This brief looks among 12 crystals of three elements for one with a band gap of 1.464 eV, with a tolerance of 0.100 eV. Runs use PBE+D3(BJ) in CP2K, one candidate at a time. Before these calculations, all structures were relaxed with PBE. The table shows the mean atomic mass, which is known for all candidates.

```
candidate,structure,mean atomic mass (u)
Zn4CdO5,R3m,45
Ga3AsN2,I-4m2,52
CuAgSn,I4/mmm,97
B4SbP3,P-43m,32
GaInN2,Pmn2_1,53
CaCO3,Ama2,20
MgHg2O3,Cmc2_1,79
Si2GeC,P3m1,35
SiGe5N8,R-3m,36
GaTl3Au2,Fmm2,179
LaLuO3,P3m1,72
Cd2SnO4,Pbam,58
```

I rely on a trend from earlier results for crystals of three elements: those whose mean atomic mass is higher mostly have a band gap that is smaller.

The search begins with SiGe5N8, with a band gap of 2.102 eV.

Too high. I pick Ga3AsN2, with a higher mean atomic mass of 52 u, and get 0.000 eV.

Drawing a straight line through the last two points, I expect the target at a mean atomic mass of roughly 41 u. I pick Zn4CdO5 (45 u) and get 0.165 eV.

After three runs, I find no untried candidate with a mean atomic mass between 36 u and 45 u, which is the range where the results so far and the search rule place the wanted crystal. The closest result was that of SiGe5N8, at 2.102 eV.